The thickness of a film with (0001) faces is varied until the maximum atomic spin moment of InNi3 (P6_3/mmc) lies within 0.008 μB of 0.282 μB. The maximum atomic spin moment is obtained with PBEsol in the unnamed plane-wave code. Only the settings 4.2, 6.2, 8.3 and 10.4 Å are available for calculation.

The search starts at 4.2 Å, which gives 0.430 μB.

At the starting setting, which lies at one end of the range, the value came out too high. All remaining candidates lie on one side of this setting. Of these, 8.3 Å was run next. Its result is 0.329 μB.

The last step moved toward the target without reaching it. Going further, the run at 10.4 Å gives 0.279 μB.

The target is met within the tolerance. The search ends with this run.